The search covers 11 crystals of three elements for an effective hole mass of 0.38 mₑ ± 0.02 mₑ. Each candidate is calculated separately with PBEsol+SOC in GPAW 26.7.0. The calculations used structures previously relaxed with r2SCAN. Earlier calculations give the band gap for each candidate:

| candidate | structure | band gap (eV) |
|---|---|---|
| LiAlS2 | I-42d | 3.41 |
| SrCa2Se3 | P-3m1 | 1.88 |
| TiSi2C3 | P6_3mc | 1.07 |
| SrCa2S3 | P-3m1 | 2.26 |
| GaBAs2 | P-4m2 | 0.33 |
| GaInN2 | P3m1 | 0.31 |
| Ga2AsP | R3m | 0.89 |
| AlAuS2 | I-42d | 0.62 |
| HfSi2C3 | P6_3mc | 0.89 |
| GaAlN2 | P3m1 | 2.91 |
| Ga4As3P | Amm2 | 0.64 |

Earlier results for crystals of three elements show that those with a larger band gap mostly have a larger effective hole mass. This guides the choice of the next candidate.

Candidate one, GaAlN2, yields 0.69 mₑ.

SrCa2Se3 follows, chosen for its smaller band gap of 1.88 eV. Result: 0.38 mₑ.

The result lies within the tolerance, so the search stops at this crystal.